For Li2S (antifluorite), we vary the share of Li replaced by K until the lattice parameter a matches 6.6866 Å within 0.0800 Å. All runs use PBEsol in VASP 6.6.1. The available settings are limited to 0, 37.5, 50, 87.5 and 100 %.

We start at 100 % and obtain 7.3432 Å. Because the first run already sits at the end of the available range and its result is too high, the search continues on the one remaining side with 87.5 %, which yields 7.1922 Å. A linear estimate from the last two runs places the target near 46 %. We run the closest available setting, 50 %, and obtain 6.7394 Å. The search therefore ends after three runs, since the result falls within the tolerance.